# Searching among crystals of space group Pmn2_1 for a chosen volume per atom

Here, 9 crystals of space group Pmn2_1 are candidates for a volume per atom of 13.66 Å³, with a tolerance of 0.20 Å³. Their volumes per atom are calculated singly with PBE, run in VASP 6.6.1, until one fits. The candidates are listed below together with their mean atomic mass, which is known beforehand.

```
candidate  mean atomic mass (u)
MnCoB2                       34
HgSO4                        49
Pr2Ni7P4                     63
TaVO5                        45
HfTiN                        80
InCoAgSb                    101
RuCS                         48
NiRuSiSn                     77
Fe3O2F4                      31
```

Previous results for crystals of space group Pmn2_1 reveal that the mean atomic mass and the volume per atom tend to rise together, those with a higher mean atomic mass mostly having a larger volume per atom. This helps to narrow the search.

1. Beginning with HfTiN, the volume per atom is found to be 13.98 Å³.
2. Since the value is too high, the next candidate should have a lower mean atomic mass. NiRuSiSn, with 77 u, gives 15.96 Å³.
3. Here the rule of thumb fails: NiRuSiSn moves the result away from the target, showing that the mean atomic mass does not tell the whole story. The search carries on. Since the value is too high, the next candidate should have a lower mean atomic mass. Pr2Ni7P4, with 63 u, gives 14.07 Å³.
4. The last result lies above the target, which points to a crystal with a lower mean atomic mass. HgSO4, at 49 u, produces 13.69 Å³.

This crystal is therefore the one sought, and the search ends here.